The aim of this part of the work was to locate the biaxial strain in the (11-20) plane for which the mean nearest-neighbour distance of In3BiO6 (R3) equals 2.190 Å within a tolerance of 0.001 Å. The calculations were carried out with PBE in VASP. Since runs are possible only at -1.2, 0, +1.2 and +2.4 %, the answer is restricted to these values.

An initial calculation at 0 % yields 2.187 Å. It is known that stretching a crystal usually moves its atoms apart. As the current result was too low, this pointed to +1.2 % as the next setting, and the run there gave 2.190 Å. The result is thus within the tolerance, and the search concluded after two runs in total.